Search among crystals with the rock-salt structure for a crystal with a set effective electron mass

The question addressed is which of 9 crystals with the rock-salt structure has an effective electron mass of 0.39 mₑ, within 0.01 mₑ. The effective electron mass is calculated one candidate at a time with PBE+SOC in Elk 10.4.9. Prior to these calculations, all structures were relaxed with r2SCAN. Earlier calculations provide the band gap of every candidate, as shown below.

| candidate | band gap (eV) |
|---|---|
| KBr | 4.27 |
| LiCl | 6.41 |
| KF | 6.24 |
| KCl | 5.16 |
| TlCl | 2.33 |
| NaCl | 5.15 |
| BaO | 2.07 |
| InCl | 1.41 |
| KI | 3.63 |

The selection is guided by a trend seen in earlier results for crystals with the rock-salt structure: where the band gap is larger, the effective electron mass is mostly larger as well.

A first calculation was made for LiCl, giving 0.47 mₑ.

The last result lies above the target, which points to a crystal with a smaller band gap. KBr, at 4.27 eV, produces 0.38 mₑ.

The target of 0.39 mₑ is met by this crystal, so the search is ended here.